For a set of 10 crystals of three elements, a candidate with a Fermi velocity of 3.9 ×10⁵ m/s, within 0.4 ×10⁵ m/s, was sought. The calculations were performed with GPAW 26.7.0 and LDA, one candidate at a time.

Below, the mean nearest-neighbour distance known from earlier calculations is tabulated for each of the candidates.

```
candidate     structure  mean nearest-neighbour distance (Å)
TiFeSb     half-Heusler                               2.5102
CrGaCo2         Heusler                               2.4251
Li2InCd           F-43m                               2.8298
HfMoN2            P-3m1                               2.1867
Al2NiMo         Heusler                               2.5662
YAu2Sn          Heusler                               2.9727
TiCu2Pt         Heusler                               2.5584
MnInPd2         Heusler                               2.6985
Li2InAu           F-43m                               2.7530
MnCrGe2         Heusler                               2.5157
```

The choice of the next candidate was based on earlier results for crystals of three elements, according to which a larger mean nearest-neighbour distance is mostly accompanied by a higher Fermi velocity. For MnCrGe2, the first candidate, the Fermi velocity was calculated as 3.1 ×10⁵ m/s. The result lay below the target. Accordingly, a candidate with a larger mean nearest-neighbour distance was selected, namely TiCu2Pt (2.5584 Å), which gave 2.9 ×10⁵ m/s. The value for TiCu2Pt runs against the assumed trend and lies further from the target, which shows that more than the mean nearest-neighbour distance is involved. Further candidates were considered. A crystal with a larger mean nearest-neighbour distance was required, since the result was too low. For MnInPd2, with 2.6985 Å, the calculation yielded 6.6 ×10⁵ m/s. Fitting a straight line to the last two results pointed to a mean nearest-neighbour distance of about 2.5963 Å. Next was Al2NiMo, with 2.5662 Å, the nearest available. Result: 3.8 ×10⁵ m/s. Since this result lies within the tolerance, the search was concluded with this crystal.